Which of 13 crystals of space group Pm has an estimated Vickers hardness of 4.66 GPa within 0.20 GPa is determined by PET-MAD-S 1.6 calculations in UPET 0.3.1, one candidate at a time. Earlier calculations provide the bulk moduli below for the candidates.

| candidate | bulk modulus (GPa) |
|---|---|
| Si5Sn7 | 53.7 |
| Al2In8SbAs3P6 | 61.7 |
| Ga4In2As5P | 61.4 |
| GaIn3P4 | 67.7 |
| AlGa5As3P2N | 78.8 |
| Al2In8Sb3AsP6 | 57.9 |
| Al7Ga2InSb6As4 | 55.8 |
| Si3Ge2SnC2 | 110.4 |
| Al4In2As5P | 65.1 |
| SiGeSnN4 | 148.8 |
| Ge2SnN4 | 124.9 |
| Al3GaP4 | 81.3 |
| AlGa7Sb4As4 | 57.1 |

For crystals of space group Pm, earlier results show bulk moduli and estimated Vickers hardnesses rising together in most cases, and the choice of candidates follows this.

First, Al4In2As5P is calculated: 5.26 GPa.

Too high, so we move to a lower bulk modulus: AlGa7Sb4As4, with 57.1 GPa, gives 5.27 GPa.

The result for AlGa7Sb4As4 moved away from the target, against the rule of thumb, so the bulk modulus does not decide alone. The search continues. Since the value exceeds the target, Si5Sn7 follows, with a lower bulk modulus (53.7 GPa) and a result of 4.40 GPa.

Since the value falls short of the target, Al7Ga2InSb6As4 follows, with a higher bulk modulus (55.8 GPa) and a result of 4.65 GPa.

This crystal satisfies the target within tolerance and is the one sought.